The pressure at which Sb2Te3 (R-3m) has a maximum zone-centre phonon frequency without LO shift of 172.3 cm⁻¹ (tolerance 0.5 cm⁻¹) is determined from a series of PBE+D3(BJ) calculations with VASP 6.6.1. Calculations are available only at 0, 1, 2 and 4 GPa.

The first run, at 4 GPa, gives 178.5 cm⁻¹.

The value from the first run, taken at the outermost setting, was too high. This left one side of the range open, and 2 GPa was tried next, with the result 172.4 cm⁻¹. At 2 GPa, with 172.4 cm⁻¹, the target of 172.3 cm⁻¹ is met after two runs.